# Volume per atom of MgSnTe2 (P-6m2) as a function of pressure

For MgSnTe2 (P-6m2), the pressure is varied until the volume per atom reaches 34.125 Å³, within 0.300 Å³. Each value comes from rev-vdW-DF2 in VASP. Settings available for runs: 0, 1, 2 and 4 GPa. Intermediate values are not covered.

Starting at 1 GPa, the result is 37.837 Å³. So far the result is too high. It is known that pressure lowers the volume per atom, so 4 GPa is the next setting to try. It gives 34.039 Å³. With this result inside the tolerance, the search is complete.